For CsGaO2 (Fd-3m), I want to know at which pressure the lattice parameter a equals 8.0606 Å to within 0.0200 Å. I run UPET 0.3.1 with PET-MAD-S 1.6 at a series of settings to find out. Runs are possible only at 0, 5, 10 and 15 GPa, so the answer has to come from these settings.

At 0 GPa I get 8.4043 Å.

The value so far was too high. Since pressure usually shortens the lattice parameters, I moved to 5 GPa, on the side this points to, and obtained 8.2675 Å.

The result is still short of the target, so I went further, to 10 GPa. The result there is 8.1560 Å.

The linear estimate from the last two runs is about 14.3 GPa. At 15 GPa, the nearest setting I can use, the result is 8.0615 Å.

This result lies within the tolerance, and I ended the search at this point.